For Si12Ge3Sn (R3m), the biaxial strain in the (0001) plane is sought at which the strain normal to the plane equals -0.4 % within a tolerance of 0.1 %. The calculations are done with PBEsol in VASP. The settings for which runs can be made are limited to -1.5, -0.75, +0.75 and +1.5 %. Values between or beyond these cannot be calculated.

The search begins at -1.5 %, where the result is 0.7 %. It is known that a crystal that is stretched in a plane usually gets thinner across it. As the value so far is too high, the next setting lies on the side this indicates, and the run at -0.75 % gives 0.3 %. Taking the last two runs and assuming a straight line, the target is expected near +0.56 %. The nearest possible setting is +0.75 %, and it gives -0.4 %. This is within the tolerance, and the search ends here.

A complete list of the runs, given in the order in which they were performed, is provided in the table below.

```
strain (%)  normal strain (%)
-1.5                      0.7
-0.75                     0.3
0.75                     -0.4
```